Finding the shear strain between [11-20] and [1-100] at which La2SO2 (P-3m1) has a given minimum direct gap

Find the shear strain between [11-20] and [1-100] for which the minimum direct gap of La2SO2 (P-3m1) equals 3.170 eV, within 0.006 eV. The calculations use PBE and run in VASP 6.6.1. A calculation is possible at 0, +2.25, +4.5 and +6.75 %, but at no other setting.

We start at 0 %. The result is 3.206 eV. The first run used a setting at one end of the range, and its value is too high. Only settings on one side remain. The next run uses +2.25 %. It gives 3.170 eV. This is within the tolerance, so the search ends.